For Al5GaAs3P3 (P3m1), the biaxial strain in the (0001) plane is varied until the mean nearest-neighbour distance comes within 0.002 Å of 2.411 Å. All runs use PBEsol in VASP. No setting other than -2, -1, 0, +1 and +2 % is open for a run.

At 0 %, the first result is 2.394 Å. So far the result is too low. Since stretching a crystal usually moves its atoms apart, the search moves to +2 %. The value there is 2.410 Å. The result meets the target within the tolerance. No further runs are needed.